**Selecting crystals of space group Cm that contain selenium by formation energy**

This entry seeks, among 17 crystals of space group Cm that contain selenium, one with a formation energy of −0.189 eV/atom, within 0.030 eV/atom. The formation energy is calculated for one candidate at a time with PET-OMat-S+D3(BJ) in UPET. The table lists the mean nearest-neighbour distance for each candidate, known from earlier calculations.

<table>
<tr><th>candidate</th><th>mean nearest-neighbour distance (Å)</th></tr>
<tr><td>Sb2Te2Se</td><td>2.945</td></tr>
<tr><td>AlGa2In3Se3S3</td><td>2.492</td></tr>
<tr><td>Ga2SeS</td><td>2.390</td></tr>
<tr><td>W2MoSe2S4</td><td>2.429</td></tr>
<tr><td>Bi3Sb3Te5Se4</td><td>2.942</td></tr>
<tr><td>Sn3Se2S4</td><td>2.613</td></tr>
<tr><td>GaIn2Se2S</td><td>2.528</td></tr>
<tr><td>InBi2SbSe6</td><td>2.796</td></tr>
<tr><td>BeCd5SeS5</td><td>2.401</td></tr>
<tr><td>Zn2SeS</td><td>2.360</td></tr>
<tr><td>InSb3Te4Se2</td><td>2.931</td></tr>
<tr><td>ZnCd5SeS5</td><td>2.481</td></tr>
<tr><td>K2Na2H4SeS3</td><td>1.864</td></tr>
<tr><td>Hf3SeS5</td><td>2.541</td></tr>
<tr><td>Cs6ZnSnSe6</td><td>2.922</td></tr>
<tr><td>Bi4TeSeS4</td><td>2.814</td></tr>
<tr><td>HfSn2Se5S</td><td>2.661</td></tr>
</table>

In earlier results for crystals of space group Cm that contain selenium, crystals whose mean nearest-neighbour distance is larger mostly had a higher formation energy. The search follows this rule within the family.

Bi3Sb3Te5Se4 comes first. Its formation energy is −0.233 eV/atom. Since the result falls short of the target, Sb2Te2Se follows, its mean nearest-neighbour distance being larger at 2.945 Å. The result is −0.174 eV/atom. This is the crystal the search was looking for, found after two runs.